Which of 9 crystals that contain aluminium has a minimum direct gap of 2.6 eV, within 0.1 eV? The minimum direct gap is calculated for one candidate at a time with PBE0@PBE in GPAW. Before these calculations, the structures were relaxed with a different method, PBEsol. The table below gives the mean atomic mass of every candidate, which is known in advance.

\begin{tabular}{lr}
\hline
candidate & mean atomic mass (u) \\
\hline
AlIn2Sb3 (P3m1) & 103.7 \\
AlInO3 (R3c) & 38.0 \\
MgAl4HgO8 (F-43m) & 32.9 \\
NbAlPb2O6 (P4/mmm) & 63.0 \\
Al2GaInO6 (P-3m1) & 33.5 \\
SrZrAl2O6 (I-42m) & 32.9 \\
AlGaAsP (Pmm2) & 50.7 \\
YAlN2 (P3m1) & 36.0 \\
TaAlO4 (I-4m2) & 45.3 \\
\hline
\end{tabular}

Among crystals that contain aluminium, a higher mean atomic mass has mostly gone with a smaller minimum direct gap in earlier results, and the search uses this as a guide.

The calculation for Al2GaInO6, the first candidate, gives 5.2 eV. Since the value is too high, the search turns to a higher mean atomic mass, choosing NbAlPb2O6 (63.0 u). It gives 3.0 eV. The result is above the target. The next candidate, AlIn2Sb3, has a higher mean atomic mass of 103.7 u and gives 1.6 eV. The search ended without a match. Judging by the results so far and the rule that guided the search, the wanted crystal should have a mean atomic mass between 63.0 u and 103.7 u, but none of the untried candidates falls in that range. The closest result was that of NbAlPb2O6, at 3.0 eV.